Tuning the net spin moment per atom of MnCoAs2 (Pmn2_1) by varying the pressure

Runs with PBEsol in VASP 6.6.1 are to find the pressure at which the net spin moment per atom of MnCoAs2 (Pmn2_1) is 0.225 μB, within 0.005 μB. Geometries come from an earlier relaxation with PBE. Choice of setting is restricted to 0, 4, 8, 12 and 16 GPa.

Beginning at 0 GPa: 0.295 μB. Too high at the first run, which used the outermost setting. The next run therefore uses 8 GPa and gives 0.244 μB. A straight line through the last two runs reaches the target near 11.0 GPa. The nearest available setting is 12 GPa, which gives 0.228 μB. This is within tolerance, and the search ends after three runs.